How the share of Zn replaced by Mg can bring Zn3Cd3Se2S4 (P3m1) to a wanted lattice parameter c

To find out at which share of Zn replaced by Mg the lattice parameter c of Zn3Cd3Se2S4 (P3m1) equals 20.44 Å to within 0.02 Å, a series of SevenNet-0 calculations was run in SevenNet 0.13.0. Only the settings 0, 33.3, 66.7 and 100 % were available for the runs.

I started with a run at 100 %, which gives 20.48 Å.

Run one used an end setting and came out too high. That leaves settings on one side only. Next is 66.7 %, which gives 20.39 Å.

Neither 66.7 % nor 100 % meets the tolerance, although the target of 20.44 Å lies between their results and the two settings are neighbours. The closest result is 20.48 Å, from 100 %. Drawing a straight line between both results gives about 85 % for the target.